Calculations with HSEsol in VASP 6.6.1 are carried out on 12 crystals of space group R3m, one at a time, to find one with a band gap of 4.994 eV, within 0.080 eV. Prior to these calculations, all structures were relaxed with PBEsol. The table below gives the known mean atomic mass of every candidate.

```
candidate     mean atomic mass (u)
RbGeI3                         108
ZnHgTeSe                       118
Al2AsP                          40
CdHgTeSe                       130
Si3Ge7                          59
Al2BiAs                         84
CdHgSeS                        106
GaAlAs2                         62
Hg2TeSe                        152
TiSn3TeSe3S4                    75
GaInSb2                        107
KBrO3                           33
```

Previous calculations on crystals of space group R3m show a tendency for the band gap to be smaller when the mean atomic mass is higher. This tendency informs the choice of the next candidate.

The first calculation is carried out for Hg2TeSe and yields a band gap of 0.000 eV. Being below the target, this result points to a crystal with a lower mean atomic mass. KBrO3, whose mean atomic mass is 33 u, gives 4.968 eV. This crystal meets the criterion, and no further candidates need to be examined.